I ask which of 10 crystals that contain oxygen has an elastic constant C11 of 56.86 GPa, within 10.00 GPa, and calculate the elastic constant C11 for one candidate at a time with MACE-MPA-0 in MACE.

I list the formation energy of each candidate as found in earlier calculations.

```
candidate                  formation energy (eV/atom)
MgZn4SnO6 (P3m1)                                -1.66
MgCuO2 (P-4m2)                                  -1.63
CaSiO3 (cubic perovskite)                       -2.94
SrAlInO4 (R3m)                                  -2.40
Hg2Ir2O7 (Fd-3m)                                -0.76
Cs3PtO2 (P4_2/mnm)                              -1.04
Mg5ZnO6 (P4/mmm)                                -2.60
ScInAg2O4 (P-3m1)                               -1.80
Na2CdSe2O6 (R-3m)                               -1.33
GeO2 (P3_121)                                   -1.79
```

Earlier results for crystals that contain oxygen show that those with a higher formation energy mostly have a lower elastic constant C11, and I use this to guide the choice.

Mg5ZnO6 comes first and gives 304.33 GPa.

Too high. I therefore pick Cs3PtO2, whose formation energy is higher at -1.04 eV/atom, and obtain 51.26 GPa.

With this result the crystal matches the target, and I stop.